**Pressure needed to reach a target lattice parameter b in YScAlN3 (Imm2)**

We look for the pressure at which the lattice parameter b of YScAlN3 (Imm2) equals 4.5962 Å, allowing a tolerance of 0.0050 Å. The answer comes from calculations with PBEsol in Quantum ESPRESSO. Keep in mind that runs exist only for 0, 4, 8 and 12 GPa, so the answer must be one of these settings.

We begin at 0 GPa, where the calculation gives 4.6287 Å. The value so far is too high. Since pressure usually shortens the lattice parameters, the next setting to try is 8 GPa, which gives 4.5615 Å. Drawing a straight line through the last two points gives about 3.9 GPa for the target. The nearest setting we can use is 4 GPa. It gives 4.5934 Å. The value is within the tolerance, which completes the search after three runs.